Sought: the biaxial strain in the (010) plane at which FeNiPdPt (Pmmm) has a strain normal to the plane of -2.2 %, within 0.2 %. Calculations with EAM in LAMMPS. Only the settings -1.5, -0.75, +0.75 and +1.5 % are available for runs.

First run at -1.5 % gives 2.0 %. Current value: too high. Because a crystal that is stretched in a plane usually gets thinner across it, the search moves to -0.75 % and obtains 1.0 %. A straight line through the last two results points to about +1.65 %. The nearest setting, +1.5 %, gives -2.1 %. The search is complete after three runs, as this result lies within tolerance.